Using PBE+D3(BJ) in VASP, we looked for the biaxial strain in the (0001) plane at which the Fermi velocity of PtSe2 (CdI2 type) comes to 4.34 ×10⁵ m/s, allowing a deviation of 0.02 ×10⁵ m/s. Calculations are available only at -3, -2, -1 and 0 %, so the answer is limited to these settings.

We started at -2 %, which gives 4.49 ×10⁵ m/s. The value is above the target, but a single run gives no direction, so we tried -3 % next and obtained 4.33 ×10⁵ m/s.

This is within the tolerance, which ends the search after two runs. To reach exactly 4.34 ×10⁵ m/s, the interpolated setting would be about -2.94 %.